## Adjustment of the biaxial strain in the (0001) plane to reach a chosen mean nearest-neighbour distance for PtSe2 (CdI2 type)

Target: a mean nearest-neighbour distance of 2.543 Å for PtSe2 (CdI2 type), within 0.002 Å. The setting varied is biaxial strain in the (0001) plane, and each run is carried out with PBE+D3(BJ) in VASP. Only the settings -2, -1, 0, +1 and +2 % are available for runs in this workflow.

The search begins with a run at 0 %. The result is 2.526 Å.

Because stretching a crystal usually moves its atoms apart and the current value is too low, the workflow selects +2 % as the next setting. It returns 2.543 Å.

With this value inside the tolerance, the workflow finishes.